## Searching crystals that contain tantalum for a wanted Debye temperature

Among 10 crystals that contain tantalum, we looked for one with a Debye temperature of 579 K, within 10 K. The Debye temperature was calculated with PET-OMat-S in UPET, candidate by candidate.

The mean nearest-neighbour distance of every candidate was already known from earlier calculations. Here they are.

```
candidate     structure  mean nearest-neighbour distance (Å)
TaNb2       cubic Laves                                2.873
Ta2CrW3C6            Cm                                2.176
TaNi6W            P-6m2                                2.526
HfTaNbVO8          Cmm2                                2.014
Ta2NbMoP4            Pm                                2.501
TaSi5C6            P3m1                                1.918
Ti2TaRu4Mo       P4/mmm                                2.687
TaNbC              P2/m                                2.194
HfTaNb2N4          P2/m                                2.210
Ta4As3P              C2                                2.583
```

Among crystals that contain tantalum, a larger mean nearest-neighbour distance had mostly gone with a lower Debye temperature in earlier results. We used this to choose.

The first candidate was TaNi6W. Its Debye temperature came out as 401 K.

That was too low. So a crystal with a smaller mean nearest-neighbour distance came next: Ta2CrW3C6, with 2.176 Å. It gave 584 K.

This crystal met the target of 579 K. The search ended.